Sought: a crystal, out of 13 crystals that contain zinc, whose mean nearest-neighbour distance is within 0.030 Å of 2.360 Å. Method: MACE-MPA-0. Program: MACE. One candidate per run. The following table gives the mean atomic mass, known beforehand, for every candidate.

| candidate | structure | mean atomic mass (u) |
|---|---|---|
| MgZnGeO3 | P3m1 | 35 |
| KZn4PO3 | P-6m2 | 42 |
| MgZn5S6 | P3m1 | 45 |
| Zn7Se3S4 | R3m | 59 |
| ZnSiN2 | R-3m | 30 |
| ZnCd2CuGe2O8 | Pm | 45 |
| Ta2ZnSi | Pmmm | 114 |
| MgZnHg2Se4 | Pmm2 | 101 |
| La2ZnGaNi8 | P-6m2 | 74 |
| CaZn2CdO4 | P3m1 | 43 |
| GdZnTl | P6_3/mmc | 142 |
| Zn3HgSe2S2 | Amm2 | 77 |
| ZnBe2Al2Ni | Pm | 33 |

Among crystals that contain zinc, a higher mean atomic mass mostly goes with a larger mean nearest-neighbour distance, according to earlier results. The choice of the next candidate follows this trend.

GdZnTl is taken first. Result: 2.931 Å. This is too high, so a crystal with a lower mean atomic mass is next: La2ZnGaNi8, with a mean atomic mass of 74 u. It gives 2.532 Å. Too high. Moving to a lower mean atomic mass, Zn7Se3S4 (59 u) is calculated next and gives 2.393 Å. Above target, so the next choice is MgZn5S6, with a lower mean atomic mass of 45 u. It yields 2.364 Å. This is within the tolerance of the target, so this crystal is the one sought.